### Adjustment of biaxial strain in the (010) plane to reach a specified in-plane stress for Hf2GeSnO8 (Cmmm)

The biaxial strain in the (010) plane required for the in-plane stress of Hf2GeSnO8 (Cmmm) to reach -9.9 GPa, within a tolerance of 0.9 GPa, is located by a series of PBEsol runs in VASP. Calculations were restricted to -1.5, -0.75, +0.75 and +1.5 %.

The search is started at -0.75 %, where -4.8 GPa is obtained.

-1.5 % was tried next, because the value so far was too high and more stretching needs more tensile stress. It gave -10.0 GPa. This result is within the tolerance, so the search was concluded.